Using HSE06@PBE in GPAW, we calculate the minimum direct gap of 12 crystals that contain molybdenum one by one until we find a value within 0.1 eV of 3.9 eV. Keep in mind that the geometries come from an earlier relaxation with rev-vdW-DF2. Each candidate's mean atomic mass is known beforehand and appears in the table below.

\begin{tabular}{lr}
\hline
candidate & mean atomic mass (u) \\
\hline
WMoO6 (Amm2) & 47 \\
WMoO6 (Pmc2\_1) & 47 \\
WMoBr4O4 (Pm) & 66 \\
WMoTe2SeS (P3m1) & 108 \\
WMo3Te5Se3 (P3m1) & 112 \\
WMo3O12 (Pm) & 41 \\
WMo3Te8 (P-6m2) & 124 \\
W2Mo2Te7S (Pm) & 124 \\
Mo2TeSeS2 (P3m1) & 77 \\
MoO3 (Pnma) & 36 \\
MoSiBr4N2 (Amm2) & 59 \\
W2Mo2Te5Se3 (P3m1) & 120 \\
\hline
\end{tabular}

For crystals that contain molybdenum, previous results indicate that the minimum direct gap mostly falls as the mean atomic mass rises: a higher mean atomic mass tends to mean a smaller minimum direct gap. The choice of candidate follows this trend.

Starting with WMoBr4O4, we obtain 2.2 eV. To bring the value up toward the target, we try a lower mean atomic mass. MoO3, at 36 u, gives 4.3 eV. The last two results, joined by a straight line, indicate a mean atomic mass of about 42 u. The next candidate is therefore WMo3O12, whose mean atomic mass of 41 u is closest, and the calculation gives 3.9 eV. That meets the requirement, and this crystal is the one the search was after. The search took three runs.